This search goes through 16 crystals that contain zirconium looking for a shear modulus of 38.09 GPa, within 4.00 GPa. We run PET-MAD-S 1.6 in UPET on one candidate at a time. For each candidate, the formation energy is known from calculations done before. The values are:

| candidate | structure | formation energy (eV/atom) |
|---|---|---|
| Zr4HfC2N3 | Cm | -1.6768 |
| ZrHf2TiN4 | Cm | -1.9375 |
| Zr3C2 | P-3m1 | -0.8802 |
| ZrTa5CN5 | P3m1 | -1.2566 |
| Zr5TiN6 | C2/m | -1.9499 |
| ZrTa4C5 | C2/m | -0.8064 |
| ZrTi2WSi8 | Amm2 | -0.4206 |
| ZrHfTiN3 | P2_1/m | -1.9416 |
| ZrTaSi2 | Pmmm | -0.3263 |
| ZrTa3Nb2Sn2 | Pmm2 | -0.1626 |
| ZrTiSi2 | Pmc2_1 | -0.8584 |
| ZrOs | CsCl type | -0.6248 |
| Zr6AlSiC4 | P-6m2 | -0.9200 |
| ZrPtSi2 | Pmn2_1 | -0.7579 |
| ZrTaSi2 | Cmmm | -0.3588 |
| SrZrZn6Ge3 | P-6 | -0.3303 |

Among crystals that contain zirconium, a higher formation energy has mostly gone with a lower shear modulus in earlier results, so that is our guide here.

1. First up is Zr3C2, with a shear modulus of 74.09 GPa.
2. That is too high, so we moved to a crystal with a higher formation energy: ZrTaSi2 (Cmmm), at -0.3588 eV/atom. It gives 37.69 GPa.

That matches the target of 38.09 GPa, so this crystal is our answer and the search is done.